A target volume per atom among crystals of space group Amm2

Among 10 crystals of space group Amm2, one with a volume per atom of 14.5 Å³, within 0.7 Å³, is sought. Candidates are calculated one at a time with AM05 in SIESTA.

Known for all candidates is the mean atomic mass, listed here:

| candidate | mean atomic mass (u) |
|---|---|
| Sn2Pb6Te5Se3 | 147.2 |
| ZrHf3O8 | 62.9 |
| BaTiO3 | 46.6 |
| TiInBi2O6 | 67.7 |
| SnPbSbCl | 120.8 |
| SrTiO3 | 36.7 |
| CaTiO3 | 27.2 |
| ZnCd3Te2Se2 | 102.0 |
| ZrHf3N2 | 109.1 |
| Si22SnC | 31.2 |

Among crystals of space group Amm2, a higher mean atomic mass mostly goes with a larger volume per atom, according to earlier results. The choice of candidate follows this.

Calculated first, CaTiO3 gives a volume per atom of 11.5 Å³. Since the value is too low, BaTiO3 follows, with its higher mean atomic mass of 46.6 u. The result is 12.9 Å³. A straight line through the last two results puts the target at a mean atomic mass of about 68.8 u. Of those left, TiInBi2O6 comes nearest (67.7 u), and it gives 14.6 Å³. It is therefore the crystal that was sought, and no further candidates need checking.